Target: a formation energy of −1.3762 eV/atom, within 0.0900 eV/atom, among 16 crystals that contain oxygen. Each candidate is calculated separately with optB88-vdW in VASP.

From earlier calculations, the volume per atom of each candidate is already known:

```
candidate  structure  volume per atom (Å³)
YAlO3           R-3c                10.238
NaLiNb2O6         R3                11.721
GeSn3O8         Immm                11.774
CO2           rutile                13.705
SrZnO2          Cmcm                14.043
MgBi2O6         C2/m                14.005
YAlO3       P6_3/mmc                11.889
Ca3GaO         Pm-3m                21.555
GaPb2SbO6     P4/mmm                12.880
Ca2GaSbO6     P4/mmm                12.133
AgBiO2          P4mm                15.627
SrTiO3           R3c                12.127
TaInO4          P2/c                12.382
KLiNb2O6          R3                12.743
ZrHfSO          P3m1                14.830
Hf2SO          P-6m2                14.568
```

For crystals that contain oxygen, previous results show the formation energy is mostly higher where the volume per atom is larger. We use this to pick the next candidate.

First candidate: GeSn3O8. Its formation energy comes out at −1.8442 eV/atom. That's too low, so next is a crystal with a larger volume per atom: GaPb2SbO6, at 12.880 Å³. It gives −1.5912 eV/atom. The last two results, joined by a straight line, point to a volume per atom of about 13.820 Å³. Among the candidates left, CO2 is nearest, with 13.705 Å³, and gives −1.4312 eV/atom. This result fits, so this crystal is the answer and the search ends.